CaSe (rock salt): finding the pressure that gives the wanted minimum direct gap

Here we look for a pressure that brings the minimum direct gap of CaSe (rock salt) to 3.43 eV. The tolerance is 0.01 eV. The runs use MS2 in GPAW 26.7.0. The calculations can be done at 0, 1, 2 and 4 GPa. No other settings are available.

The first run, at 0 GPa, gives 3.46 eV.
The first run sat at one end of the settings, and the value was too high. There is nowhere to go but the other way. So the next run uses 2 GPa, which gives 3.40 eV.
Draw a straight line through the last two results. It hits the target near 1.0 GPa. We run at 1 GPa, the closest setting we have, and get 3.43 eV.
That is within the tolerance, so the search stops here.

The table below lists all of these runs, in the order they were made.

\begin{tabular}{lr}
\hline
pressure (GPa) & minimum direct gap (eV) \\
\hline
0 & 3.46 \\
2 & 3.40 \\
1 & 3.43 \\
\hline
\end{tabular}